# Locating the strain along [001] under uniaxial stress at which Sb2Se3 (Pnma) attains a prescribed uniaxial stress

We ask what strain along [001] under uniaxial stress brings the uniaxial stress of Sb2Se3 (Pnma) to -0.4 GPa, allowing a deviation of 0.1 GPa. The answer is sought through calculations with MACE-MPA-0+D3(BJ) in MACE. Runs are possible at no settings other than -2, -1, +1 and +2 %, so the question can be answered only to within the spacing of this set.

A first calculation at +2 % yields 0.7 GPa. It is known that more stretching needs more tensile stress. With the current value too high, this fixes the side on which the search must continue, and the run with +1 % returned 0.3 GPa. On a linear estimate based on the last two runs the target lies at roughly -0.8 %. Of the settings available, -1 % comes closest, and there the result is -0.4 GPa. With this value inside the tolerance, the search comes to an end.

The runs described above are collected in the following table in the order in which they were carried out.

| strain (%) | uniaxial stress (GPa) |
|---|---|
| 2 | 0.7 |
| 1 | 0.3 |
| -1 | -0.4 |